Out of 8 crystals of space group P-4m2 that contain nitrogen, we wanted the one whose Fermi velocity is 1.904 ×10⁵ m/s, give or take 0.100 ×10⁵ m/s. Each candidate was calculated in turn with LDA, using CP2K. From earlier calculations, the volume per atom of each candidate is already known:

```
candidate  volume per atom (Å³)
GaSbN2                    14.46
Ni2NCl                    11.96
Ga2SbN                    18.08
Ni2NF                      9.60
Ni2HN                      7.78
In2SbN                    23.20
GaBiN2                    15.36
Ni2BrN                    14.12
```

A helpful pattern from earlier work on crystals of space group P-4m2 that contain nitrogen is that those with a larger volume per atom mostly have a higher Fermi velocity. We can use that to decide which candidate to try.

1. For the first run I took GaSbN2, and the result is 4.246 ×10⁵ m/s.
2. Too high, so the next choice is a crystal whose volume per atom is smaller. That is Ni2HN, at 7.78 Å³, and it comes out at 1.837 ×10⁵ m/s.

This crystal is the answer, since its result is within the tolerance of the target.